At which biaxial strain in the (0001) plane does the in-plane stress of ZrWSeS3 (P3m1) come to 3.1 GPa, to within 0.6 GPa? Calculations with r2SCAN+D3(BJ) in VASP are used to answer this. Calculations are available only at the following settings: -2.4, -1.2, +1.2 and +2.4 %.

A first calculation at +2.4 % returns 5.2 GPa. So far the result is too high. It is known that more stretching needs more tensile stress. The search therefore moves to +1.2 %, which yields 2.7 GPa. This is close enough to the target of 3.1 GPa to satisfy the tolerance. The search therefore ends, having required two runs.